Picking out one of the crystals that contain germanium by its minimum direct gap

Which of these 9 crystals that contain germanium has a minimum direct gap of 5.012 eV, within 0.200 eV? I calculated the minimum direct gap one candidate at a time with r2SCAN+D3(BJ) in VASP. These runs start from structures that PBEsol had already relaxed.

The candidates, with their mean atomic mass, which is known already:

```
candidate   structure  mean atomic mass (u)
SiGeSn2           R3m                    85
Cs2GeSnCl6     P4/mmm                    67
SiGeAs2O           Cc                    53
Cs2GePbBr6     P4/mmm                   103
Mg2SiGeO6          R3                    25
SiGeP2O            Cc                    36
SiGeO4           C2/m                    27
Ge5PbC6          P3m1                    54
SiGe3O8           R-3                    31
```

Guide for the choice: in earlier results for crystals that contain germanium, those with a higher mean atomic mass mostly have a smaller minimum direct gap. The first run is for Mg2SiGeO6: 5.607 eV. Too high. Going to a higher mean atomic mass, I picked SiGeP2O (36 u), which gives 1.540 eV. A linear estimate from the two most recent results suggests a mean atomic mass of approximately 27 u. The nearest remaining candidate is SiGeO4, with 27 u, which yields 3.726 eV. Nothing found after three runs. The goal was 5.012 eV, and the results point to a mean atomic mass somewhere between 25 u and 27 u. No candidate left to try sits in that range. The nearest value came from Mg2SiGeO6, with 5.607 eV.